For Si3Ge5 (P-43m), the volume per atom depends on the share of Si replaced by C. The aim is to find the setting that gives 15.4 Å³ within a tolerance of 0.4 Å³, and GFN1-xTB calculations in tblite 0.8.0 are used for this. Calculations can be carried out at the following settings only: 0, 33.3, 66.7 and 100 %.

The first run, at 0 %, gives 23.4 Å³. A result that is too high was obtained at the extreme setting used first. Hence only the settings on the remaining side need be considered. With 66.7 %, the value 18.1 Å³ is found.

Since the last step did not go far enough, 100 % is tried next, in the same direction. The result is 15.3 Å³. The required value, 15.4 Å³, is reproduced within the tolerance, and the search is concluded. If the results are interpolated, exactly 15.4 Å³ is expected at about 98.8 %.

All runs described above are listed below in the order in which they were carried out.

| share replaced (%) | volume per atom (Å³) |
|---|---|
| 0 | 23.4 |
| 66.7 | 18.1 |
| 100 | 15.3 |